A minimum direct gap of 0.91 eV, within 0.05 eV, is sought among 10 crystals of space group P-4m2. For this purpose, the candidates are calculated individually with SIESTA at the revPBE level. The volume per atom of each candidate, known from earlier calculations, is listed in the following table.

| candidate | volume per atom (Å³) |
|---|---|
| NbAlO4 | 10.2 |
| ZrHfO4 | 11.7 |
| AlBP2 | 16.3 |
| ScNbO4 | 11.1 |
| HfSnO4 | 12.0 |
| ScInN2 | 15.7 |
| GaBP2 | 16.4 |
| Al2SbAs | 27.3 |
| InAlN2 | 13.4 |
| InBP2 | 18.6 |

In earlier results for crystals of space group P-4m2, the volume per atom and the minimum direct gap mostly change in opposite directions. This relation, limited to crystals of space group P-4m2, served as a guide in the search.

The calculation for ZrHfO4, chosen as the first candidate, gives 4.25 eV. A crystal with a larger volume per atom is required because the result lies above the target. Al2SbAs, with a volume per atom of 27.3 Å³, is calculated next and gives 0.79 eV. A crystal with a smaller volume per atom is required because the result lies below the target. InBP2, with a volume per atom of 18.6 Å³, is calculated next and gives 0.54 eV. The result for InBP2 departs from the target despite the rule of thumb. Since the volume per atom is evidently not all that matters, the search is continued with the remaining candidates. With the result below the target, GaBP2 is selected next for its smaller volume per atom of 16.4 Å³. This yields 0.87 eV. This is within the tolerance of the target, 0.91 eV, and this crystal is therefore identified as the one sought. The search ended after four runs.